# The substitution energy of point defects in crystals that contain nitrogen and the choice of a candidate

One at a time, candidates from 11 point defects in crystals that contain nitrogen are calculated with SevenNet-l3i5 in SevenNet until one shows a substitution energy of 4.67 eV, within 0.20 eV.

The table below lists the change in volume per atom of each candidate, taken from calculations made earlier.

| candidate | crystal structure | defect | change in volume (%) |
|---|---|---|---|
| Sc2InN3 | P-3m1 | Al-doped, cell of 36 atoms | -2.17 |
| ScTiN2 | P4/mmm | Al-doped, cell of 32 atoms | -1.53 |
| Ti2CN | R-3m | S-doped, cell of 28 atoms | 3.24 |
| HfMoN2 | P-6m2 | Na-doped, cell of 36 atoms | -0.81 |
| Nb2N | P-31m | F-doped, cell of 27 atoms | 0.80 |
| Si3Ge3N8 | Pm | Sn-doped, cell of 28 atoms | 4.57 |
| Ga5InN6 | Cm | Sb-doped, cell of 36 atoms | 6.60 |
| Ca3LiMgB3N6 | R-3m | C-doped, cell of 28 atoms | 2.07 |
| Al3GaIn2N6 | Cm | C-doped, cell of 36 atoms | 0.88 |
| Al3InN4 | P3m1 | Cd-doped, cell of 32 atoms | -0.34 |
| NaLiN2O6 | R-3 | Cd-doped, cell of 40 atoms | 1.95 |

Previous results for point defects in crystals that contain nitrogen show change in volume per atom and substitution energy rising mostly together, those with a larger change in volume per atom having a higher substitution energy. This guides the selection.

The search starts with Na-doped HfMoN2, which gives 1.16 eV. The value falls short of the target, so the search moves to a larger change in volume per atom, taking S-doped Ti2CN (3.24 %). Its result is 1.50 eV. To raise the value, a crystal with a larger change in volume per atom is needed. Sb-doped Ga5InN6, with 6.60 %, gives 6.47 eV. A straight line through the last two results puts the target at a change in volume per atom of about 5.38 %. Among the crystals left, Sn-doped Si3Ge3N8 comes nearest, with 4.57 %, and it gives 3.91 eV. After four runs, the search closes without a crystal of the required kind. The rule applied throughout, together with the values obtained, points to a change in volume per atom between 4.57 % and 6.60 %, yet no remaining candidate lies in that range. Of the computed crystals, Sn-doped Si3Ge3N8 comes nearest, with 3.91 eV.